The question addressed was at which pressure the static permittivity of Ga3AsP2 (P3m1) attains 13.23, within 0.04. It was answered by PBEsol calculations performed with VASP. Only the settings 2, 4, 6 and 8 GPa can be used for the runs.

A first calculation was made at 8 GPa, yielding 12.38. A value below the target was obtained in the first run, which used a setting at one end of the range. The search is therefore continued on the one remaining side, with 4 GPa. The result is 12.89. Drawing a straight line through the last two points yields about 1.3 GPa for the target. The next run was therefore performed at 2 GPa, giving 13.23. This lies within the tolerance, and the search is ended.